For W2MoTe2Se3S (single layer), a film height of 3.98 Å is targeted, with a tolerance of 0.01 Å. The biaxial strain in its plane is varied, and each setting is calculated with CHGNet 0.3.0+D3(BJ) in the chgnet package. Each calculation must use one of the settings -1.5, -0.75, 0, +0.75 and +1.5 %. Settings outside this list are not available.

At 0 %, the result is 3.90 Å. The value falls short of the target. A second setting, -0.75 %, is tried to see how the result responds. It gives 3.94 Å.

A linear estimate puts the target at roughly -1.50 %. The nearest setting, -1.5 %, gives 3.99 Å. With this result, the target of 3.98 Å is met within the tolerance. The search is complete.